The mean nearest-neighbour distance of crystals of space group Pmn2_1 and the search for a target value

The task was to find which of 12 crystals of space group Pmn2_1 had a mean nearest-neighbour distance of 2.42 Å, within 0.01 Å. The mean nearest-neighbour distance was calculated with PET-OMat-S in UPET for one candidate at a time. The mean atomic mass of each candidate was already known and is listed in the following table.

| candidate | mean atomic mass (u) |
|---|---|
| Ti2CoAuP2 | 68.9 |
| ZrMnSi2 | 50.6 |
| TiNiSiGe | 51.8 |
| TiWO5 | 44.5 |
| MnCrSi2 | 40.8 |
| ZnCu2PbS4 | 66.0 |
| HfNiGe2 | 95.6 |
| Ir2SiGe | 121.3 |
| AlInP2 | 50.9 |
| PdIrSiGe | 99.8 |
| CrFeBP | 37.4 |
| Ge3Sn | 84.1 |

Among crystals of space group Pmn2_1, a higher mean atomic mass had mostly come with a larger mean nearest-neighbour distance in earlier results, so this trend was followed when picking candidates.

For the first candidate, CrFeBP, the mean nearest-neighbour distance was 2.13 Å. To bring the value up, a candidate with a higher mean atomic mass was needed. The choice was Ge3Sn, at 84.1 u, and its result was 2.54 Å. The last two results, joined by a straight line, pointed to a mean atomic mass of about 70.4 u. The next candidate was therefore Ti2CoAuP2, with 68.9 u, and it gave 2.42 Å. This identified the crystal that had been sought, so no more candidates were checked.